The question is at which pressure the lattice parameter c of NaScHf2O6 (I-42m) reaches 8.176 Å, within 0.006 Å. It is answered by calculations with CHGNet 0.3.0 in the chgnet package. At settings other than 0, 4, 8 and 16 GPa, no runs could be done.

A first run is made at 4 GPa. It gives 8.139 Å.
The current result is too low, and pressure usually shortens the lattice parameters. This fixes the side on which the next setting is chosen. At 0 GPa the calculation gives 8.174 Å.
The deviation from the target is now within the tolerance, and the search is concluded.